Looking through crystals of space group R3m that contain sulfur for a given Young's modulus

This entry searches 11 crystals of space group R3m that contain sulfur for one with a Young's modulus of 38.02 GPa, allowing 2.00 GPa. I calculate candidates in turn with PET-MAD-S 1.6+D3(BJ), using UPET. Earlier calculations already give the formation energy for every candidate. These values are collected in the following table.

| candidate | formation energy (eV/atom) |
|---|---|
| MoS2 | -1.0745 |
| Mg5Se2S3 | -1.6138 |
| Zn2CdHgS4 | -0.7746 |
| In4TeSe2S | -0.6169 |
| CdHg4S5 | -0.3847 |
| Cd7Se2S5 | -0.8159 |
| Mo2TeSe2S | -0.6865 |
| Zn3Be2SeS4 | -1.0484 |
| ZnCd3TeS3 | -0.7758 |
| Mg2Zn3SeS4 | -1.2673 |
| LiGaTeS | -0.9713 |

For crystals of space group R3m that contain sulfur, earlier results suggest that a higher formation energy mostly goes with a lower Young's modulus, and the choice of candidates follows this.

1. Starting with Mg2Zn3SeS4, the Young's modulus is 69.17 GPa.
2. The result is above the target. I turn to a crystal with a higher formation energy, Cd7Se2S5 (-0.8159 eV/atom), which gives 40.01 GPa.

With this, the crystal that meets the target of 38.02 GPa is found, and the search ends.